PBE calculations in VASP 6.6.1 are used to find the strain along [010] under uniaxial stress at which the uniaxial stress of LaLuO3 (C2/m) equals -1.1 GPa to within 0.1 GPa. Runs are available at -1.5, -0.75, +0.75 and +1.5 % and at no other settings.

At +0.75 %, the starting point, the calculation yields 0.7 GPa.
The value obtained so far is too high. Since more stretching needs more tensile stress, the next run uses -0.75 %, which gives -0.7 GPa.
Fitting a straight line through the last two runs, we expect the target near -1.18 %. The closest setting available is -1.5 %, and there the result is -1.3 GPa.
Since -1.5 % and -0.75 % are neighbours among the available settings and the target of -1.1 GPa lies between their results, there is nothing further to try. Neither result is within the tolerance. The nearer one belongs to -1.5 %, at -1.3 GPa. Interpolating linearly between them, the target would be met at roughly -1.25 %.